Using PBEsol+D3(BJ) in GPAW, we calculate the band gap of 15 crystals that contain magnesium one by one until one reaches 2.53 eV within 0.20 eV. The crystal structures were relaxed beforehand with PBE.

Each candidate's mean atomic mass is known beforehand:

| candidate | mean atomic mass (u) |
|---|---|
| SrMgH4 (Cmc2_1) | 19.33 |
| MgZn2CdS4 (Pm) | 49.46 |
| MgSiP2 (Pna2_1) | 28.58 |
| Mg3SbAs (Pmm2) | 53.92 |
| MgCuPBr (P4/mmm) | 49.68 |
| Ba3CaMg2B3O9F3 (R3) | 34.96 |
| MgCuSbBr (P4/mmm) | 72.38 |
| Mg3ZnO4 (Pm-3m) | 25.29 |
| MgZn3O4 (Amm2) | 35.56 |
| MgCd2HgSe4 (Pmm2) | 95.70 |
| MgZnF4 (P-42_1m) | 27.61 |
| Mg2Cd2P2BrCl (C2) | 56.34 |
| Mg2B2O5 (P-1) | 16.69 |
| MgZnCd2Te4 (Cm) | 103.11 |
| Ba3Mg2CdB3O9F3 (R3) | 38.40 |

Among crystals that contain magnesium, a higher mean atomic mass has mostly gone with a smaller band gap in earlier results, and the choice follows this. Run 1, Mg3SbAs: 0.35 eV. Below target. The next candidate, SrMgH4, has a lower mean atomic mass of 19.33 u and gives 2.44 eV. This crystal fits the target within tolerance, so the search stops here.